### Biaxial strain in the (0001) plane required for a given volume per atom in C (R-3m)

Calculations (rev-vdW-DF2, VASP 6.6.1) are used to find at which biaxial strain in the (0001) plane the volume per atom of C (R-3m) equals 8.285 Å³, to within 0.030 Å³. The available settings are limited to -3.6, -2.4, -1.2 and 0 %.

The search begins at 0 %, which gives 8.726 Å³. The value so far is too high. Since stretching a crystal usually gives it more volume, the next setting was taken on the side this indicates: -1.2 %, which gave 8.496 Å³. The linear estimate is about -2.3 %. Nearest setting: -2.4 %. Result: 8.269 Å³. The result lies within the tolerance of the target, so the search was ended after three runs.